At which pressure does the lattice parameter c of ReMoTe4 (P-6m2) come to 13.880 Å, within 0.030 Å? Calculations with rVV10 in the unnamed plane-wave code answer this. Calculations can be run only at the following settings: 0, 1.5, 3 and 6 GPa.

The search begins at 6 GPa. The result is 13.282 Å. The value so far is too low. Since pressure usually shortens the lattice parameters, the next run moves to 3 GPa, which gives 13.457 Å.

The result moved toward the target but did not reach it. Continuing in the same direction, the run at 0 GPa gives 13.861 Å. This is within the tolerance, so the search ends here after three runs.

The runs discussed so far are summarized below, in the sequence in which they were performed.

```
pressure (GPa)	c (Å)
6	13.282
3	13.457
0	13.861
```